At which biaxial strain in the (0001) plane does AlGaO3 (R3c) attain a minimum direct gap of 4.5 eV (tolerance 0.1 eV)? This is addressed with r2SCAN calculations performed in VASP 6.6.1. Input structures were relaxed with PBEsol in a separate step. Calculations are available only at the following settings: -1.5, -0.75, 0, +0.75 and +1.5 %.

At 0 %, the initial calculation yields 4.8 eV.

This is above the target. A second run at -0.75 % establishes the direction and gives 4.9 eV.

A straight line through the last two runs reaches the target at about +2.25 %. The nearest available setting, +1.5 %, gives 4.5 eV.

The target of 4.5 eV is thus reached within tolerance after three runs.